### The density of Ti2GeC (P6_3/mmc) as a function of pressure

The task is to find the pressure at which Ti2GeC (P6_3/mmc) has a density of 5.816 g/cm³, to within 0.020 g/cm³. Calculations with r2SCAN, run in the unnamed plane-wave code, are used for this. The admissible settings are 0, 3, 6, 9 and 12 GPa, and no values between them are computed.

The search starts at 0 GPa. The result there is 5.632 g/cm³. Result so far: too low. Physical basis for the next step: pressure raises the density. Next setting: 3 GPa, giving 5.731 g/cm³. The last two results, joined by a straight line, meet the target at about 5.6 GPa. At 6 GPa, the available setting closest to this, the result is 5.825 g/cm³. This agrees with the target of 5.816 g/cm³ to within the tolerance, which ends the search after three runs.